Using r2SCAN in VASP, we look for the thickness of a film with (001) faces that brings the band gap of BaSe (rock salt) to 2.402 eV, allowing a tolerance of 0.010 eV. It should be kept in mind that the calculations were restricted to 6.7, 10, 13.3 and 16.7 Å.

Starting at 6.7 Å, the result is 2.581 eV.

A value that is too high at the very end of the range leaves only one direction open. The search accordingly moves to 10 Å, where the result is 2.404 eV. The value falls within the tolerance, and the search stops here, having used two runs.